This search goes through 9 films with (11-20) faces to find one with an ionisation energy of 5.071 eV within 0.070 eV. The calculations use rSCAN in VASP 6.6.1, one crystal at a time. Before these calculations, all structures were relaxed with r2SCAN. Earlier calculations provide the band gap for every candidate, as summarised below.

```
candidate,crystal structure,film,band gap (eV)
GaAlN2(11-20),P3m1,6.3 Å,2.6
Mg3Se2S(11-20),P3m1,8.3 Å,3.4
ScAlN2(11-20),R3m,9.8 Å,2.3
NaSbO3(11-20),R-3,10.7 Å,2.7
SnPb4TeS4(11-20),R3m,4.2 Å,1.5
B2PN(11-20),R3m,7.2 Å,0.5
InAlSb2(11-20),P3m1,6.7 Å,0.7
NaBiS2(11-20),R-3m,16.3 Å,1.9
AlBN2(11-20),R3m,8.5 Å,3.0
```

Since earlier results for films with (11-20) faces show that a larger band gap mostly goes with a higher ionisation energy, the band gap serves as a guide in this search.

1. We start with Mg3Se2S(11-20), which gives 6.548 eV.
2. The result lies above the target. We therefore move to a smaller band gap and calculate NaBiS2(11-20) (1.9 eV), which yields 5.052 eV.

It matches the target of 5.071 eV within the tolerance, and the search stops after two runs.